We want the biaxial strain in the (010) plane at which Si3GeO8 (Immm) has a minimum direct gap of 3.892 eV, to within 0.070 eV, and we find it with r2SCAN calculations in the unnamed plane-wave code. The choice is limited to the settings that can actually be calculated, namely -1.5, 0, +1.5 and +3 %.

At -1.5 %, the first calculation comes out at 5.336 eV. The opening run sat at one end of the range of settings, and its value was too high. With only one direction left to explore, we move to +1.5 %, which produces 4.363 eV. Drawing a straight line through the last two results puts the target near +3.0 %. We take +3 %, the closest setting on offer, and get 3.883 eV. This is close enough to the target of 3.892 eV, and the search stops.